### Finding the biaxial strain in the (0001) plane at which Mg2Zn3S5 (R3m) reaches a target strain normal to the plane

At what biaxial strain in the (0001) plane does Mg2Zn3S5 (R3m) reach a strain normal to the plane of 1.10 %, within 0.20 %? Calculations with PBEsol in VASP 6.6.1 can answer that, as follows. Runs can be set up at -3, -1.5, +1.5 and +3 %, but not at any setting other than these.

A first run at −3 % comes out at 2.16 %. Here it helps to recall that a crystal that is stretched in a plane usually gets thinner across it. The value is currently too high, so the next run uses −1.5 % and gives 1.08 %. That counts as a match for the target, and the search is finished after two runs.